Finding the share of O replaced by S that gives LiO (P6_3/mmc) a target lattice parameter c

Question: at which share of O replaced by S does the lattice parameter c of LiO (P6_3/mmc) come to 9.52 Å, within 0.10 Å? I answer it with MACE-MPA-0 calculations in MACE. My choice is limited to 0, 25, 50, 75 and 100 %.

First run, at 50 %: 8.84 Å.

That is below the target. I cannot yet tell the direction, so I run 25 % as well. Result: 8.45 Å.

From a straight line through the last two runs: about 94 %. Next run at 100 %, the closest I can use. Result: 9.71 Å.

The results at 50 % and 100 % bracket the target. At 75 %, between them, I get 9.23 Å.

I found no setting within the tolerance. Between the neighbours 75 % and 100 % the result passes 9.52 Å, at about 90 % if I draw a straight line. The nearer of the two is 100 %, with 9.71 Å.